Finding the biaxial strain in the (0001) plane that gives HfSnO3 (R-3) a target minimum direct gap

This search aims to find the biaxial strain in the (0001) plane at which HfSnO3 (R-3) attains a minimum direct gap of 4.733 eV, to within 0.008 eV, using PBE0@PBE calculations in GPAW. The crystal structures used here had been relaxed beforehand with a different method, rev-vdW-DF2. Because the runs could be performed only at -4.5, -3, -1.5 and 0 %, the search for the wanted value is restricted to these settings.

The first run, at 0 %, gives 4.899 eV.
With the first run at a limit of the range and its value too high, the search could move in one direction only. It turned next to -1.5 %, and the result was 4.847 eV.
A straight line through the last two runs reaches the target at about -4.8 %. The nearest available setting is -4.5 %, which gives 4.729 eV.
This meets the target of 4.733 eV within the tolerance, and the search stops.